Exercise: a search through crystals of space group Pm for a chosen transverse speed of sound

Which of 10 crystals of space group Pm has a transverse speed of sound of 2.4 km/s, within 0.1 km/s? We calculate the transverse speed of sound with PET-MAD-S 1.6 in UPET, one candidate at a time. Earlier calculations give the mean nearest-neighbour distance of each candidate, listed in the table below.

```
candidate       mean nearest-neighbour distance (Å)
CdSn2Pb3S6                                   2.8204
Al2GaIn5Sb2As6                               2.5765
Al2Ga3InN6                                   1.9249
Zn8TeSe2S5                                   2.3700
ZrNb3Si4                                     2.5104
Si5PbN8                                      1.7587
Cu2AgSn                                      2.6707
Si4GeSnN8                                    1.7641
InCuSeS                                      2.3768
Hf2TiCN2                                     2.2157
```

Earlier results for crystals of space group Pm show that those with a larger mean nearest-neighbour distance mostly have a lower transverse speed of sound. We use this to guide the choice.

We start with ZrNb3Si4. Its transverse speed of sound is 4.1 km/s.

The result is above the target. We therefore pick a crystal with a larger mean nearest-neighbour distance, CdSn2Pb3S6 (2.8204 Å), and get 1.8 km/s.

Drawing a straight line through the last two points, we expect the target at a mean nearest-neighbour distance of about 2.7395 Å. We pick Cu2AgSn, whose mean nearest-neighbour distance of 2.6707 Å is nearest, and get 1.8 km/s.

Since we are below the target, we move to a smaller mean nearest-neighbour distance and try Al2GaIn5Sb2As6, with a mean nearest-neighbour distance of 2.5765 Å. This gives 2.3 km/s.

We are within the tolerance now, so the search stops here with this crystal after four runs.